### Biaxial strain in the (0001) plane as a handle on the density of Mo2Se3S (P3m1)

We look for the biaxial strain in the (0001) plane at which Mo2Se3S (P3m1) has a density of 6.565 g/cm³, within 0.020 g/cm³, using PBE+D3(BJ) in VASP. Only the settings -1.5, -0.75, 0, +0.75 and +1.5 % are available for runs.

The first run, at 0 %, gives 6.685 g/cm³. Because stretching a crystal usually lowers its density, a value that is too high calls for +0.75 % next. This run gives 6.601 g/cm³. The step helped but did not go far enough. At +1.5 %, further along, the result is 6.523 g/cm³. The target of 6.565 g/cm³ lies between the results for +0.75 % and +1.5 %, which are neighbours among the available settings. Neither is within the tolerance, so the search ends without a match. +0.75 % comes closest, at 6.601 g/cm³, and linear interpolation puts the target near +1.10 %.